The elastic constant C11 of crystals that contain antimony: a targeted search

Which of 10 crystals that contain antimony has an elastic constant C11 of 67.84 GPa, within 2.00 GPa? The candidates are calculated one by one with PET-OMAD-S+D3(BJ) in UPET.

Earlier calculations provide the volume per atom for each candidate, as given in the following table.

```
candidate            volume per atom (Å³)
Al5SbAs2P2 (I-4m2)                  22.34
Al2GaSbAs2 (I-4m2)                  24.07
In5BiSb4 (R3m)                      33.98
In4SbAs2P (P-42m)                   28.08
BiSb3Te2Se4 (R3m)                   26.84
InSb (wurtzite)                     33.34
GaAlSb2 (I-42d)                     27.86
Ga2InSb3 (P3m1)                     29.43
Ga4InSb3As2 (I-4m2)                 26.29
BiSb3S6 (R3m)                       22.74
```

Earlier results for crystals that contain antimony show that those with a larger volume per atom mostly have a lower elastic constant C11. This guides the choice of candidates.

A first calculation for Ga4InSb3As2 yields 95.39 GPa. Since the value is too high, a candidate with a larger volume per atom follows, namely InSb with 33.34 Å³. The calculation gives 67.42 GPa. This crystal is therefore the one sought, and the search ends.